Which of 10 crystals of the Cu3Au type has a heat capacity at 300 K of 23.82 J/(K·mol of atoms), within 0.06 J/(K·mol of atoms)? The heat capacity at 300 K is determined for one candidate at a time with UPET using PET-OMAD-S.

The table below lists the mean nearest-neighbour distance of each candidate, taken from earlier calculations.

```
candidate  mean nearest-neighbour distance (Å)
NbIr3                                   2.7461
YPt3                                    2.8709
ZrHg3                                   3.0807
ScRh3                                   2.7355
AuPd3                                   2.7757
SrBi3                                   3.5229
Al3Ag                                   2.8483
YIn3                                    3.2265
TiRh3                                   2.6849
ScGa3                                   2.8603
```

For crystals of the Cu3Au type, earlier results show that the mean nearest-neighbour distance and the heat capacity at 300 K mostly rise together, with a larger mean nearest-neighbour distance usually coinciding with a higher heat capacity at 300 K, and the search made use of this. Beginning with SrBi3, one obtains a heat capacity at 300 K of 25.98 J/(K·mol of atoms). As the result exceeds the target, the search turns to a crystal with a smaller mean nearest-neighbour distance, namely NbIr3 (2.7461 Å), and obtains 24.06 J/(K·mol of atoms). Too high a result leads next to TiRh3, whose mean nearest-neighbour distance of 2.6849 Å is smaller, and the calculation gives 23.80 J/(K·mol of atoms). The crystal thus satisfies the requirement, and the search concluded after three runs.